### Finding the share of S replaced by Se that gives Sb2S3 (R-3m) the desired lattice parameter c

At which share of S replaced by Se does the lattice parameter c of Sb2S3 (R-3m) come to 9.326 Å, within 0.020 Å? The question was answered with PBE+D3(BJ) calculations carried out in VASP 6.6.1. Runs are available at 0, 16.7, 50, 83.3 and 100 % and at no other settings, which means the setting in question can only be one of these.

The initial run is made at 50 % and gives 9.511 Å. Being too high, this value calls for a second run to settle the direction, made at 83.3 % and giving 9.608 Å. Having gone the wrong way, the search continues on the other side, at 16.7 %, with a result of 9.393 Å. The last step went in the right direction but not far enough, so the next run goes further, to 0 %, and gives 9.334 Å. This lies within the tolerance, so the search ends here after four runs.